At which biaxial strain in the (100) plane does ZrPtS4 (P2/m) reach a volume per atom of 19.295 Å³, within 0.050 Å³? Runs with PBE+D3(BJ) in VASP 6.6.1 answer this. We can compute at -4.5, -3, -1.5 and 0 %, and at no setting in between.

Run 1: 0 %, result 19.683 Å³. As stretching a crystal usually gives it more volume, a value that is too high calls for a step toward −3 %. That run gives 18.964 Å³. The last two runs put the target at about −1.6 % on a straight line. The closest setting, −1.5 %, gives 19.330 Å³. That meets the target of 19.295 Å³ within tolerance. Search closed after three runs.

The table below lists every run from this entry in order of execution.

| strain (%) | volume per atom (Å³) |
|---|---|
| 0 | 19.683 |
| −3 | 18.964 |
| −1.5 | 19.330 |